## Search among crystals with the fluorite structure for a given longitudinal speed of sound

8 crystals with the fluorite structure. Looking for a longitudinal speed of sound of 8.0 km/s (within 0.2 km/s). One calculation per candidate, PBEsol in GPAW 26.7.0. Mean atomic mass is already known for every candidate. Listed below.

| candidate | mean atomic mass (u) |
|---|---|
| CdF2 | 50 |
| NiGe2 | 68 |
| TiBr2 | 69 |
| ZrO2 | 41 |
| VH2 | 18 |
| MnAl2 | 36 |
| PtSn2 | 144 |
| SrI2 | 114 |

Earlier results on crystals with the fluorite structure: as the mean atomic mass rises, the longitudinal speed of sound mostly falls. A higher mean atomic mass usually means a lower longitudinal speed of sound. This guides which candidate to try.

Run 1 is PtSn2. Its longitudinal speed of sound comes out at 3.6 km/s. This is below the target, so a crystal with a lower mean atomic mass is next: CdF2, with 50 u. It gives 4.8 km/s. Too low a result points to a lower mean atomic mass, and VH2, at 18 u, is calculated next, yielding 8.1 km/s. That matches the target of 8.0 km/s. This is the crystal we looked for.